**Searching crystals of the Cu3Au type for a target elastic constant C12**

Among 11 crystals of the Cu3Au type, I looked for one with an elastic constant C12 of 229.72 GPa, within 8.00 GPa. I calculated the elastic constant C12 with r2SCAN in GPAW 26.7.0, one candidate at a time.

The table below lists the mean nearest-neighbour distance of each candidate, taken from earlier calculations.

```
candidate  mean nearest-neighbour distance (Å)
FeNi3                                    2.489
YGa3                                     2.998
Cs3Sr                                    5.172
NbIr3                                    2.758
MnPt3                                    2.772
Ru3W                                     2.715
NaPb3                                    3.455
FePd3                                    2.737
NbRu3                                    2.740
Mg3Sb                                    3.164
YAl3                                     3.001
```

For crystals of the Cu3Au type, the earlier data suggest a pattern: the mean nearest-neighbour distance and the elastic constant C12 mostly move in opposite directions. So when I needed a lower elastic constant C12, I looked at candidates with a larger mean nearest-neighbour distance.

The search began with NbIr3, which gave an elastic constant C12 of 219.13 GPa.

Since the result was too low, the next candidate needed a smaller mean nearest-neighbour distance. I chose Ru3W, with 2.715 Å, and got 251.68 GPa.

The result was above the target, so the next run was NbRu3, with its larger mean nearest-neighbour distance of 2.740 Å. It gave 226.70 GPa.

That matches the target of 229.72 GPa within the tolerance, which makes this crystal the one sought. The search took three runs.